Runs with PBE in Quantum ESPRESSO are made on 14 crystals that contain oxygen, one candidate at a time, to find one with a density of states near the Fermi level of 0.382 states/eV per atom to within 0.020 states/eV per atom. The geometries used here come from an earlier relaxation with r2SCAN. Each candidate's mean atomic mass is already on hand and is given in the table below.

| candidate | structure | mean atomic mass (u) |
|---|---|---|
| Sr2PbO3 | Immm | 72 |
| AgNO3 | R-3c | 34 |
| Al2SnPbO6 | R32 | 48 |
| IrMoO5 | Amm2 | 53 |
| BaSrHfNbO6 | F-43m | 59 |
| SrCu2O3 | Cmmm | 44 |
| NbRuO4 | Cmmm | 43 |
| ZnCdCu2O4 | Pm | 46 |
| ZrNbPb2O6 | P4/mmm | 69 |
| ZrNbPb2O6 | P4mm | 69 |
| YTiO3 | cubic perovskite | 37 |
| NaMoSO | R3m | 42 |
| KScNb2O6 | Amm2 | 37 |
| BaSrTiNbO6 | F-43m | 46 |

Earlier results for crystals that contain oxygen show that those with a higher mean atomic mass mostly have a lower density of states near the Fermi level, which guides the choice here.

The calculation for AgNO3, the first candidate, gives 1.110 states/eV per atom.

That is too high, so a crystal with a higher mean atomic mass is next: ZrNbPb2O6 (P4/mmm), whose mean atomic mass is 69 u. It gives 0.367 states/eV per atom.

This is the crystal we were looking for, so the search stops here.